At which biaxial strain in the (100) plane does the density of Bi2SeO5 (Aem2) come to 7.769 g/cm³, within 0.030 g/cm³? This is determined with r2SCAN+D3(BJ) in VASP. Runs exist for -4.5, -3, -1.5 and 0 % and for no other setting.

Starting at 0 %, the result is 7.579 g/cm³. The value so far is too low. Since stretching a crystal usually lowers its density, the next setting is -1.5 %, which gives 7.709 g/cm³. The step was in the right direction but too short. Going further, to -3 %, gives 7.840 g/cm³. No setting meets the tolerance. The target 7.769 g/cm³ lies between the results for the neighbouring settings -3 % and -1.5 %, and neither is close enough. The closest is -1.5 %, with 7.709 g/cm³. Linear interpolation reaches the target at about -2.2 %.

The table below gives every run in chronological order.

| strain (%) | density (g/cm³) |
|---|---|
| 0 | 7.579 |
| -1.5 | 7.709 |
| -3 | 7.840 |